### Which biaxial strain in the (100) plane gives In2CuAgSe2S2 (P-4) the wanted volume per atom

For In2CuAgSe2S2 (P-4), the biaxial strain in the (100) plane is varied until the volume per atom comes within 0.02 Å³ of 24.95 Å³. All runs use PBE in GPAW. Runs are available only at -1.6, -0.8, 0, +0.8 and +1.6 %.

The search starts at 0 %. The result there is 25.21 Å³. So far the result is too high. Since stretching a crystal usually gives it more volume, the search moves to -0.8 %. The value there is 25.07 Å³. The next setting comes from a straight line through the last two runs, which gives about -1.49 %. The nearest available choice is -1.6 %. The run there gives 24.94 Å³. The search ends here, after three runs. The result is within the tolerance.